### A target density among crystals of space group Pmn2_1

Question: which of 13 crystals of space group Pmn2_1 has a density of 8.6 g/cm³, within 0.2 g/cm³? The density is calculated with PBEsol in GPAW 26.7.0, one candidate at a time.

Known beforehand is the mean atomic mass of every candidate:

```
candidate  mean atomic mass (u)
SiGe2C                    46.34
CoCuSi2                   44.66
Cd2TeSe                  107.85
ZnGeB2C                   34.33
Ga6CoIr                   83.69
LiGaSeS                   46.92
Cu2AgSn                   88.42
ZrGeO4                    37.98
NbBiTe4                  135.38
GaCoAgSb                  89.57
Ga2TeS                    74.78
Cr2AsP                    52.47
FeCuSi2                   43.89
```

Earlier results for crystals of space group Pmn2_1 show that those with a higher mean atomic mass mostly have a higher density. This guides the choice.

1. The first candidate is FeCuSi2. Its density comes out as 5.9 g/cm³.
2. To raise the result, the next crystal has a higher mean atomic mass: Cu2AgSn, 88.42 u, giving 9.6 g/cm³.
3. A straight line through the last two results puts the target at a mean atomic mass of about 76.38 u. Of those left, Ga2TeS (74.78 u) is nearest and gives 4.5 g/cm³.
4. By a straight line through the last two points, the target lies near a mean atomic mass of 85.75 u. Ga6CoIr, with 83.69 u, comes closest and gives 8.5 g/cm³.

This matches the target of 8.6 g/cm³, so this crystal is the one sought. The search ends after four runs.